Shear modulus across crystals of space group P4/mmm that contain phosphorus: search for a target value

The goal is a shear modulus of 26 GPa, with a tolerance of 2 GPa. We go through 9 crystals of space group P4/mmm that contain phosphorus one at a time and calculate the shear modulus with SevenNet-0 in SevenNet 0.13.0. The following table lists the mean nearest-neighbour distance for each candidate, taken from earlier calculations.

```
candidate  mean nearest-neighbour distance (Å)
CaYPS                                   2.8412
Tl2PBr                                  3.2075
Y2PS                                    2.7984
In2SbP                                  2.9222
Y3InP2N2                                2.6507
Y3InP3N                                 2.7395
YPbPS                                   2.9030
HfTiPC                                  2.4224
Y3InPN3                                 2.4966
```

Earlier results for crystals of space group P4/mmm that contain phosphorus show that those with a larger mean nearest-neighbour distance mostly have a lower shear modulus. This guides the choice of the next candidate. First, we calculate Y2PS and obtain 40 GPa. The result lies above the target. We move to a larger mean nearest-neighbour distance and take YPbPS (2.9030 Å), which yields 30 GPa. We next calculate In2SbP, whose mean nearest-neighbour distance of 2.9222 Å lies nearest to the estimate of about 2.9448 Å from a straight line through the last two results. It gives 26 GPa. The search therefore ends with this crystal as the one sought.